## Matching a wanted Fermi velocity within crystals of the Cu3Au type

We have 11 crystals of the Cu3Au type and want one whose Fermi velocity is 6.74 ×10⁵ m/s, give or take 0.10 ×10⁵ m/s. The Fermi velocity is calculated with MS-B86bl in VASP, one candidate at a time.

From previous calculations we know the volume per atom for every candidate. Here they are:

```
candidate  volume per atom (Å³)
VRu3                      13.45
Al3Pt                     15.03
Fe3Mo                     11.64
NbFe3                     12.19
TaFe3                     12.17
Fe3Pt                     12.88
VCo3                      10.53
TiIr3                     14.11
Co3Pt                     12.21
VMn3                      11.19
PtRu3                     13.78
```

In earlier results for crystals of the Cu3Au type, those with a larger volume per atom have tended to show a higher Fermi velocity, and we use that to choose the next candidate.

The search opens with PtRu3. Its Fermi velocity is 6.28 ×10⁵ m/s. The value is too low, so we went for TiIr3, which has a larger volume per atom of 14.11 Å³. It gives 4.84 ×10⁵ m/s. With TiIr3, the value went the wrong way. So the volume per atom is only part of the picture, and we continue. To bring the value up to the target, we chose a crystal with a larger volume per atom, namely Al3Pt at 15.03 Å³. The result is 6.80 ×10⁵ m/s. This crystal meets the target of 6.74 ×10⁵ m/s, which completes the search.